**Candidate selection for a required gap between filled and empty levels among point defects in crystals that contain nitrogen**

We require a crystal, from 11 point defects in crystals that contain nitrogen, whose gap between filled and empty levels is 4.68 eV (tolerance 0.10 eV). Each candidate is calculated in turn with the unnamed plane-wave code at the r2SCANh level. Values of distance to the site's neighbours from earlier calculations are available for all candidates and are given here.

| candidate | crystal structure | defect | mean distance to neighbours (Å) |
|---|---|---|---|
| InN | wurtzite | Na-doped, cell of 48 atoms | 2.35 |
| Al6C3N2 | R-3m | Ga-doped, cell of 44 atoms | 1.93 |
| ScN | rock salt | Y-doped, cell of 54 atoms | 2.32 |
| Zn2PN3 | Cmc2_1 | 25% Sb | 1.95 |
| AgBC4N4 | P-43m | As-doped, cell of 40 atoms | 1.64 |
| Si3N4 | P6_3/m | 8.33% Nb | 1.96 |
| Si2N2O | Cmc2_1 | W-doped, cell of 60 atoms | 1.94 |
| MgSiN2 | Pna2_1 | 12.5% Sb | 2.40 |
| AlN | wurtzite | Br-doped, cell of 72 atoms | 2.45 |
| TaNO | C2/m | Bi-doped, cell of 48 atoms | 2.18 |
| Ca2NiN2 | I4/mmm | O-doped, cell of 30 atoms | 1.86 |

For point defects in crystals that contain nitrogen, previous results indicate that the gap between filled and empty levels is mostly smaller where the distance to the site's neighbours is larger. The choice of the next candidate follows this trend.

1. We began with MgSiN2 with 12.5% Sb, which gives 1.34 eV.
2. The value falls short of the target. We therefore moved to As-doped AgBC4N4, whose distance to the site's neighbours is smaller at 1.64 Å, and obtained 4.65 eV.

The result lies within tolerance of the target of 4.68 eV, so the search closes with this crystal.